At which pressure does the volume per atom of FeNi2Ir (Pmm2) come to 11.5 Å³, within 0.1 Å³? To answer this, PBE calculations are run in VASP at several settings. Calculations are possible at 0, 3, 6 and 12 GPa. Settings in between these values are not covered.

At 0 GPa, the first calculation gives 12.1 Å³.

The current result is too high. Since pressure lowers the volume per atom, the next setting is chosen on the side that corrects this, which is 6 GPa. It gives 11.8 Å³.

The last two results define a straight line that reaches the target at about 12.0 GPa. Since the closest setting available is 12 GPa, the next run uses it and gives 11.5 Å³.

This value matches 11.5 Å³ within the tolerance, which ends the search.

For reference, the following table gives each run in sequence, as it was performed.

| pressure (GPa) | volume per atom (Å³) |
|---|---|
| 0 | 12.1 |
| 6 | 11.8 |
| 12 | 11.5 |